For 10 crystals that contain silicon, the question is which one has an effective electron mass of 0.38 mₑ within 0.01 mₑ. Runs use r2SCAN with VASP, one crystal at a time. Earlier calculations provide the band gap for all candidates, as shown here.

\begin{tabular}{lr}
\hline
candidate & band gap (eV) \\
\hline
Si7PbC8 (F-43m) & 1.834 \\
SiO2 (P4\_2/mnm) & 6.491 \\
Si5SnC6 (P31m) & 2.807 \\
Si4Ge5Sn (Cm) & 0.513 \\
Na2SrSiS4 (P-42c) & 2.689 \\
HgSiO3 (R32) & 0.597 \\
Na2CaSiO4 (I-42m) & 4.576 \\
LuAlSi2O7 (C2/c) & 5.073 \\
SrHfSi3O9 (P-6c2) & 5.402 \\
Si3SnC2 (P321) & 1.124 \\
\hline
\end{tabular}

Earlier results for crystals that contain silicon show that those with a larger band gap mostly have a larger effective electron mass. This trend guides the choice of candidates, and it applies only to crystals that contain silicon.

Starting with Si7PbC8, the calculated effective electron mass is 0.45 mₑ.

This is too high, so a crystal with a smaller band gap is next: Si4Ge5Sn, with 0.513 eV. It gives 0.24 mₑ.

By linear estimate from the last two results, the target lies near a band gap of 1.394 eV. The closest remaining candidate, Si3SnC2 at 1.124 eV, gives 0.39 mₑ.

The search stops here, since this crystal meets the target. Total: three runs.